### The pressure at which K2Se (antifluorite) attains a given minimum direct gap

At what pressure does the minimum direct gap of K2Se (antifluorite) come to 2.709 eV, within 0.030 eV? This is settled by calculations with PBEsol in CP2K. No settings other than 0, 1, 2 and 4 GPa were accessible to the calculations.

The first run, at 0 GPa, gives 2.186 eV. The first run, at the extreme end of the available settings, gives a value below the target, so only the settings on one side remain. The next is 2 GPa, which gives 2.477 eV. By a linear estimate from the last two runs, the target lies at about 3.6 GPa. The nearest setting, 4 GPa, yields 2.707 eV. With 2.707 eV at 4 GPa, the target is met after three runs.